Searching crystals that contain yttrium for a target maximum zone-centre phonon frequency without LO shift

Target: a maximum zone-centre phonon frequency without LO shift of 387.4 cm⁻¹, within 20.0 cm⁻¹. The candidates are 10 crystals that contain yttrium. Their maximum zone-centre phonon frequency without LO shift is calculated one by one with PBEsol in CP2K. Each candidate already has a calculated bulk modulus. The values are as follows.

```
candidate     structure  bulk modulus (GPa)
YInN2              R-3m               168.9
YInN2              P3m1               111.7
LuYO3              P3m1               159.7
YGaN2             P-4m2               135.9
YAl2        cubic Laves                82.2
La3YN             Pm-3m                56.0
YPtP       half-Heusler               122.1
YPtAs      half-Heusler               114.1
YAlGa2N4          P-42m               157.6
YAg2             P6/mmm                74.6
```

The candidates are crystals that contain yttrium. For such crystals that contain yttrium, earlier results link a higher bulk modulus with a higher maximum zone-centre phonon frequency without LO shift in most cases. The choice relies on this link.

The search starts with YAlGa2N4. The result is 683.2 cm⁻¹.

This lies above the target. The search moves to a lower bulk modulus. The candidate is YAl2 (82.2 GPa), and it gives 389.3 cm⁻¹.

It matches the target of 387.4 cm⁻¹. The search stops after two runs.